Searching crystals of space group P3m1 for a given minimum direct gap

The goal: among 10 crystals of space group P3m1, find a minimum direct gap of 1.4 eV. Within 0.1 eV is fine. The minimum direct gap comes from HSEsol, run in VASP, candidate by candidate. Before these runs, the structures had already been relaxed, using PBE+D3(BJ). What we know going in is the mean atomic mass of every candidate:

| candidate | mean atomic mass (u) |
|---|---|
| CuBiSbCl | 107 |
| Sn2SeS3 | 69 |
| AlBiS3 | 66 |
| WMoSeS3 | 76 |
| CuBiAsCl | 96 |
| SiPbP2 | 74 |
| CuBiPCl | 85 |
| ZrAsBr | 82 |
| In4Te2SeS | 103 |
| LaCuBi2Se5 | 113 |

Here is a useful trend. Among crystals of space group P3m1, when the mean atomic mass is higher, the minimum direct gap is mostly smaller. Earlier results show this. We follow it.

For In4Te2SeS, the minimum direct gap is 0.7 eV. That's our starting point. Too low. So next we want a lower mean atomic mass. That's ZrAsBr, at 82 u. It gives 2.3 eV. Draw a straight line through the last two results. Target at a mean atomic mass of about 94 u. So we take CuBiAsCl, whose mean atomic mass is 96 u. That gives 1.5 eV. Good. This is the crystal we wanted.